**Biaxial strain in the (10-10) plane required for a given mean nearest-neighbour distance in NbN (WC type)**

The biaxial strain in the (10-10) plane at which NbN (WC type) attains a mean nearest-neighbour distance of 2.152 Å, within 0.002 Å, is sought through calculations with LDA in Quantum ESPRESSO. The computed data cover only the settings -3.6, -2.4, -1.2 and 0 %.

The first run, at -1.2 %, gives 2.186 Å. With the current value too high, the search moves to -2.4 %, because stretching a crystal usually moves its atoms apart. This setting gives 2.169 Å. A linear estimate places the target at about -3.6 %. The run at the nearest setting, -3.6 %, yields 2.153 Å. This is within the tolerance of the target, and the search ends.